Selection among crystals of space group Fmmm by Debye temperature

A crystal with a Debye temperature of 284 K within 8 K is sought among 12 crystals of space group Fmmm. The calculations, performed one candidate at a time, employ PBEsol in VASP 6.6.1. For each candidate, the volume per atom has been determined in earlier calculations. These values are collected below.

| candidate | volume per atom (Å³) |
|---|---|
| NbMo2 | 15.972 |
| CoMo2 | 13.484 |
| Cs2Pt3S4 | 26.407 |
| Nb2Mo | 16.672 |
| BaAl4 | 22.938 |
| CaCu2Si2 | 15.797 |
| CaPd2P2 | 16.304 |
| Cr2Pd3Pt3 | 14.201 |
| TaMo2 | 15.992 |
| PdPt3S4 | 18.325 |
| SrPd2As2 | 19.432 |
| Ta2Mo | 16.812 |

Earlier results for crystals of space group Fmmm show that those with a larger volume per atom mostly have a lower Debye temperature. This tendency guides the choice of candidates. Calculation of the Debye temperature of PdPt3S4, the first candidate, gives 231 K. The result being too low, the search proceeds to CaPd2P2, whose volume per atom of 16.304 Å³ is smaller. It returns 378 K. Drawing a straight line through the last two points, the target corresponds to a volume per atom near 17.596 Å³. Of those left, Ta2Mo is closest at 16.812 Å³, and its result is 286 K. The target is reached by Ta2Mo, which gives 286 K, after three runs in total.